Selection among crystals of space group P3m1 that contain iridium of a crystal with a prescribed density of states near the Fermi level

Among 8 crystals of space group P3m1 that contain iridium, a crystal is sought whose density of states near the Fermi level is 0.86 states/eV per atom, to within 0.02 states/eV per atom. For this purpose the density of states near the Fermi level is calculated candidate by candidate with WC using FLEUR MaX-R8.1. All calculations were performed on structures that had been relaxed with PBEsol beforehand. The table below lists the known mean atomic mass of each candidate.

```
candidate  mean atomic mass (u)
CuIr                      127.9
Cu2RhIr                   105.6
CoIr                      125.6
IrTeO                     111.9
Al2RhIr                    87.3
Ag2RhIr                   127.7
Pt2RhIr                   171.3
Al3NiRhIr                  72.5
```

Earlier results for crystals of space group P3m1 that contain iridium show that those with a higher mean atomic mass mostly have a higher density of states near the Fermi level. This is used to guide the choice of candidates. The calculation is first performed for Pt2RhIr, yielding a density of states near the Fermi level of 1.43 states/eV per atom. To lower the result, a crystal with a lower mean atomic mass is required, and Cu2RhIr, with 105.6 u, is selected. It gives 0.93 states/eV per atom. A straight line through the last two results places the target at a mean atomic mass of about 96.4 u. Of the candidates left, Al2RhIr comes nearest, with 87.3 u, and it gives 0.69 states/eV per atom. After three runs, the search was ended without a match. On the basis of the results obtained and the rule that guided the search, the wanted crystal would be expected to have a mean atomic mass between 87.3 u and 105.6 u, but none of the untried candidates falls in that interval. The closest result was obtained for Cu2RhIr, with 0.93 states/eV per atom.